At which biaxial strain in the (001) plane does the strain normal to the plane of SiSn (Pmma) reach -1.115 %, within 0.200 %? Calculations with GFN1-xTB in tblite answer this. Only the values -1.5, -0.75, +0.75 and +1.5 % can be sampled in the calculations.

The first run, at +1.5 %, gives -1.956 %.

The value so far is too low. We know that a crystal that is stretched in a plane usually gets thinner across it. The next run therefore used -0.75 %. It gave 0.953 %.

From a straight line through the last two points, the target lies at about +0.85 %. The run at +0.75 % gives -0.994 %.

This meets the target of -1.115 % within the tolerance. The search ends.